Which pressure brings the mean nearest-neighbour distance of Zr2CrMo5N8 (P2/m) to 2.137 Å, within 0.001 Å, can be answered with r2SCAN calculations in VASP, and that is what was done here. The calculations can only be done at 0, 3, 6 and 9 GPa, not at values in between.

Starting at 9 GPa, the calculation yields 2.131 Å. The value so far is too low, and since pressure usually brings the atoms closer together, the next setting to try is 6 GPa, which gives 2.137 Å. This is close enough to the target of 2.137 Å, and the search ends after two runs.